# Adjustment of share of Se replaced by S to obtain a given density in CdCu2SnSe4 (I-42m)

The search described here concerns the share of Se replaced by S at which the density of CdCu2SnSe4 (I-42m) attains 4.69 g/cm³, allowing a deviation of 0.05 g/cm³. It relies on calculations with HSE06, run in the unnamed code. Results can be obtained at 0, 25, 50, 75 and 100 %, and at no other settings.

The first run, at 25 %, gives 5.43 g/cm³. The value exceeds the target, but one run gives no indication of the direction to take. A second run at 50 % gives 5.21 g/cm³. The last step went in the right direction but not far enough. The next run is therefore made at 75 %, further along, and gives 4.96 g/cm³. The last run approached the target but did not reach it. Continuing in the same direction, a calculation at 100 % returns 4.69 g/cm³. This agrees with the target within the tolerance, so no further calculation is required.